Which of 15 crystals of space group Cm has a density of states near the Fermi level of 0.866 states/eV per atom, within 0.030 states/eV per atom? Calculations with PBE in SIESTA answer this, one candidate at a time. Before these calculations were made, the structures had been relaxed with a different method, PBEsol.

The candidates are listed below together with their mean atomic mass, which is known already.

| candidate | mean atomic mass (u) |
|---|---|
| NaLaZn2Ag2 | 84.73 |
| Si6SnC3 | 32.33 |
| NiPtRu2 | 113.98 |
| LaTi2BiO6 | 53.96 |
| ZrCu | 77.39 |
| IrRu4 | 119.30 |
| CdCo4O5 | 42.81 |
| VMnAg5 | 92.18 |
| LaTi2SbO6 | 45.24 |
| AlB4P2N3 | 17.42 |
| Fe2Ni2Pt | 84.83 |
| CdCu4O5 | 44.66 |
| AlB4As2N3 | 26.21 |
| CrW2MoN4 | 71.46 |
| AlB4Sb2N3 | 35.58 |

Earlier results for crystals of space group Cm show that those with a higher mean atomic mass mostly have a higher density of states near the Fermi level as well, and this guides the choice among the candidates.

1. We begin with AlB4Sb2N3, for which the calculation gives 0.228 states/eV per atom.
2. As the last result is too low, we move to Fe2Ni2Pt, whose mean atomic mass is higher at 84.83 u, and obtain 0.864 states/eV per atom.

This is the crystal that was sought, and the search ends here.